Calculations with PBEsol, run in VASP, are used to find the biaxial strain in the (001) plane at which K3TaO8 (I-42m) has an in-plane stress of 1.32 GPa to within 0.20 GPa. The available settings are limited to -1.6, -0.8, +0.8 and +1.6 %.

At +0.8 %, the first result is 0.77 GPa. Current value: too low. As more stretching needs more tensile stress, the search turns to +1.6 %, which returns 1.45 GPa. That meets the target of 1.32 GPa within the tolerance, and the search stops after two runs.